The task is to find, among 12 crystals that contain nickel, a crystal whose density of states near the Fermi level is 0.44 states/eV per atom within 0.04 states/eV per atom. Each candidate is calculated in turn with PBEsol, using VASP.

From earlier calculations, the candidates have the following volumes per atom:

```
candidate             volume per atom (Å³)
ZrCo2NiGe4 (Pm)                       14.5
Co2Ni3Pd2Pt (Pmm2)                    12.2
GaNi2As (Pmc2_1)                      13.2
NiPtW (Imm2)                          13.6
Mn3Co2Ni (Cmmm)                       11.4
Al4Ni3Pt (R3)                         12.7
CrNi5 (Cmmm)                          10.5
Co3Ni2Cu3 (Pmm2)                      10.7
CoNiPt2 (R3m)                         13.1
Al2Ni (antifluorite)                  14.9
FeCo2Ni (C2/m)                        10.7
MnCo2Ni5 (Cmmm)                       10.6
```

For crystals that contain nickel, earlier results link volume per atom and density of states near the Fermi level: where the volume per atom is larger, the density of states near the Fermi level is mostly lower. This trend guides the choice.

1. For the first candidate, CrNi5, the result is 1.48 states/eV per atom.
2. This is too high, so the next candidate has a larger volume per atom: ZrCo2NiGe4, at 14.5 Å³. It gives 0.54 states/eV per atom.
3. Joining the last two results by a straight line gives a volume per atom of about 14.9 Å³. Among those left, Al2Ni, at 14.9 Å³, is nearest. Its result is 0.43 states/eV per atom.

This crystal is the one sought, and the search ends.